Tuning the lattice parameter a of SiSn (P6_3mc) by adjusting the pressure

At what pressure does the lattice parameter a of SiSn (P6_3mc) reach 4.190 Å, to within 0.007 Å? Calculations with PBEsol in Quantum ESPRESSO answer the question. Any answer has to come from a short list, since runs are available at 0, 2, 4, 6 and 8 GPa and nowhere in between.

A first calculation at 8 GPa comes out at 4.095 Å.

Because pressure usually shortens the lattice parameters, a value that is too low points towards 4 GPa. Running that setting yields 4.158 Å.

On a straight line through the last two points, the target falls at about 2.0 GPa. The closest setting we can use is 2 GPa, and it yields 4.195 Å.

This falls within the tolerance of the target, and the search ends after three runs.